Target: a band gap of 5.4 eV, within 0.2 eV, among 12 crystals of space group P1. Candidates were calculated one by one with PBE0@PBE in GPAW. All structures were relaxed with PBE before these calculations. Known values of the mean atomic mass for the candidates are as follows.

| candidate | mean atomic mass (u) |
|---|---|
| Pb4AsTe2Br | 155 |
| Zr3HfO8 | 48 |
| Zr3HfS8 | 59 |
| Na2Li2B2O5 | 15 |
| Zr3HfSe8 | 90 |
| Al3In5O12 | 42 |
| MgSi2Ge2Sn3N8 | 43 |
| SiGe2SnO8 | 35 |
| CsSrI3 | 120 |
| CsSrBr3 | 92 |
| MgSiGeSnN4 | 37 |
| NaLi7B4O10 | 12 |

Among earlier results for crystals of space group P1, those with a higher mean atomic mass mostly have a smaller band gap, which guides the choice here.

The search starts with Pb4AsTe2Br, giving 1.2 eV. The result is below the target, so we moved to Zr3HfS8, whose mean atomic mass is lower at 59 u. It gives 2.4 eV. Too low. A lower mean atomic mass should help, so Na2Li2B2O5 (15 u) comes next, giving 6.5 eV. A linear estimate from the last two points suggests a mean atomic mass near 27 u. The closest remaining candidate is SiGe2SnO8, at 35 u, giving 5.5 eV. So this is the one, and the search is complete after four runs.